Finding a target maximum zone-centre phonon frequency without LO shift among crystals that contain rhodium

Among 11 crystals that contain rhodium, we look for one whose maximum zone-centre phonon frequency without LO shift equals 227 cm⁻¹, within 8 cm⁻¹, calculating one candidate after another with SevenNet-l3i5 in SevenNet 0.13.0. The table below lists the known mean atomic mass for every candidate.

```
candidate   structure  mean atomic mass (u)
Li2GaRh         F-43m                  46.6
Pt2Rh       CdI2 type                 164.4
Al6CoCu4Rh       P2/m                  48.2
Ti2PtRh        P4/mmm                  98.4
Al4Fe2CoRh     P4/mmm                  47.7
MgRh        CsCl type                  63.6
Al4CuRh          I422                  45.7
Co2Rh3Ru         C2/m                  87.9
Al2PtRh        P4/mmm                  88.0
TaCo2Rh        P4/mmm                 100.4
Al3Ni2Rh        P-3m1                  50.2
```

For crystals that contain rhodium, earlier results indicate that the mean atomic mass and the maximum zone-centre phonon frequency without LO shift mostly move in opposite directions. The search therefore picks candidates by their mean atomic mass.

The search begins with Co2Rh3Ru. Its maximum zone-centre phonon frequency without LO shift comes out at 238 cm⁻¹. Since the value is too high, the next choice is Al2PtRh, with a higher mean atomic mass of 88.0 u. The calculation returns 382 cm⁻¹. Contrary to the rule of thumb, Al2PtRh lands further from the target, which shows that the mean atomic mass is not the only factor. We continue. Since the value is too high, the next choice is TaCo2Rh, with a higher mean atomic mass of 100.4 u. The calculation returns 227 cm⁻¹. With this result, the crystal matches the target, and the search finishes.